For Si3Sn2C5 (R3m), the biaxial strain in the (10-10) plane is sought at which the volume per atom equals 12.95 Å³ to within 0.03 Å³. Each run uses MACE-MPA-0 in MACE 0.3.16. The available settings are limited to 0, +1, +2 and +3 %.

The search begins at 0 %, with a result of 12.79 Å³.
It is known that stretching a crystal usually gives it more volume. With the value so far too low, the search moves to +2 %, which yields 13.14 Å³.
A straight line through the two latest runs meets the target at roughly +0.9 %. The next run is therefore at +1 %, the nearest available setting, giving 12.96 Å³.
This meets the target of 12.95 Å³ within the tolerance, and no further runs are needed.